Let us find, among 14 bismuth-doped crystals, one whose change in volume per atom is 3.873 % within 0.200 %. We calculate the candidates one by one with PBE+D3(BJ) in VASP.

We start from the distance to the site's neighbours of the candidates, which earlier calculations provide:

| candidate | crystal structure | defect | mean distance to neighbours (Å) |
|---|---|---|---|
| ZrSn2Se5S | P3m1 | Bi-doped, cell of 36 atoms | 2.830 |
| Sb2TeSe2 | R3m | Bi-doped, +3% biaxial strain in the (0001) plane, cell of 35 atoms | 3.052 |
| Ga3InSeS3 | P3m1 | Bi-doped, cell of 32 atoms | 2.750 |
| VMoSe4 | P-6m2 | Bi-doped, cell of 24 atoms | 2.771 |
| TaNbSeS3 | P3m1 | Bi-doped, cell of 24 atoms | 2.703 |
| Hf3Se2S4 | Cm | Bi-doped, cell of 27 atoms | 3.030 |
| MoSeS | P6_3mc | Bi-doped, cell of 24 atoms | 2.848 |
| Mo4SeS7 | Pm | Bi-doped, cell of 24 atoms | 2.626 |
| ScNbSe2S2 | P3m1 | Bi-doped, cell of 24 atoms | 2.691 |
| In2TeSe | R3m | Bi-doped, cell of 28 atoms | 2.892 |
| W3MoSe3S5 | Cm | Bi-doped, cell of 24 atoms | 2.866 |
| Sn4Se5S3 | Pm | Bi-doped, cell of 24 atoms | 2.941 |
| TiMoSe2S2 | P3m1 | Bi-doped, cell of 24 atoms | 2.743 |
| SnSe2 | P6_3mc | Bi-doped, −3% biaxial strain in the (0001) plane, cell of 24 atoms | 2.810 |

This trend holds for bismuth-doped crystals in earlier results: a larger distance to the site's neighbours mostly comes with a smaller change in volume per atom. It helps us decide which candidate to try.

First up is Bi-doped TaNbSeS3, with a result of 4.786 %. That's above the target. Next is Bi-doped VMoSe4, whose distance to the site's neighbours is larger at 2.771 Å, and it gives 4.806 %. Contrary to what we expected, Bi-doped VMoSe4 is further from the target. Clearly, more than the distance to the site's neighbours matters. Since the result exceeds the target, the next candidate has a larger distance to the site's neighbours. This is Bi-doped MoSeS (2.848 Å), which gives 3.851 %. This crystal fits the target, and the search is done.